# Screening crystals of space group C2/m that contain nitrogen for a given density

A density of 7.6 g/cm³, within 0.1 g/cm³, is sought among 11 crystals of space group C2/m that contain nitrogen. Candidates are calculated one after another with SevenNet-l3i5 in SevenNet.

The table below gives the known mean atomic mass of every candidate.

\begin{tabular}{lr}
\hline
candidate & mean atomic mass (u) \\
\hline
Sc3In2N5 & 43.5 \\
Cr3Mo4N7 & 45.6 \\
Sc2Al2InN5 & 32.9 \\
HfTi4N5 & 44.0 \\
Ti2CN & 30.4 \\
Sr2HfMoN4 & 63.2 \\
ZrTi2TaN4 & 53.0 \\
Zr4HfN5 & 61.3 \\
Nb2VN3 & 46.5 \\
Al3InN4 & 31.5 \\
Al5InN6 & 27.8 \\
\hline
\end{tabular}

Earlier results for crystals of space group C2/m that contain nitrogen suggest a rule. A higher mean atomic mass mostly comes with a higher density. Candidates were chosen with this in mind. Sc3In2N5 is calculated first. Its density comes out as 5.9 g/cm³. The result is below the target. So the next candidate has a higher mean atomic mass: Sr2HfMoN4, at 63.2 u. It gives 7.6 g/cm³. This is the crystal that was looked for. No further crystals were checked.